At which thickness of a film with (10-10) faces does the electron affinity of CdS (wurtzite) reach 4.615 eV, within 0.040 eV? Calculations with PBEsol in GPAW answer this. We are restricted to the settings 3.6, 7.2, 10.7 and 14.3 Å, since these are the only ones for which calculations can be run.

At 3.6 Å, the starting point, the result is 3.795 eV. A value that is too low at the very edge of the range leaves only one side to search. Of the settings on that side, 10.7 Å comes next. It gives 4.525 eV. This is closer, but not yet close enough. Going further in the same direction, to 14.3 Å, we obtain 4.625 eV. The result meets the target of 4.615 eV within the tolerance, which ends the search after three runs.